Target maximum atomic spin moment of Ta3VO8 (P2/m): search over biaxial strain in the (001) plane

For Ta3VO8 (P2/m), the biaxial strain in the (001) plane is varied until the maximum atomic spin moment is 2.203 μB within 0.006 μB. All runs use r2SCAN in VASP. Calculations can be run at -2, -1, 0 and +1 % only.

Starting at 0 % gives 2.296 μB. The result lies above the target, and a single run gives no direction. The run at −2 % gives 2.207 μB. That is close enough to the target, so the search stops here.